Problem: among 10 crystals of two elements, find one with a minimum direct gap within 0.2 eV of 1.0 eV. Method: HSEsol, in the unnamed code, calculating one candidate after another. The crystal structures used here had been relaxed beforehand with PBE. The mean atomic mass is already known for every candidate, as listed below.

| candidate | mean atomic mass (u) |
|---|---|
| TiO2 (rutile) | 27 |
| SiGe (R-3m) | 50 |
| TiO2 (I4_1/amd) | 27 |
| Al2O3 (C2/m) | 20 |
| MgO (wurtzite) | 20 |
| GaN (wurtzite) | 42 |
| SiC (wurtzite) | 20 |
| SiGe3 (C2/m) | 61 |
| GaN (rock salt) | 42 |
| TiO2 (fluorite) | 27 |

Among crystals of two elements, a higher mean atomic mass mostly goes with a smaller minimum direct gap, according to earlier results. This helps us choose the next candidate. A calculation for GaN (wurtzite) comes first and yields 2.9 eV. Since the value is too high, we look for a higher mean atomic mass. SiGe3, at 61 u, gives 1.1 eV. This is the crystal we were looking for, so the search ends after two runs.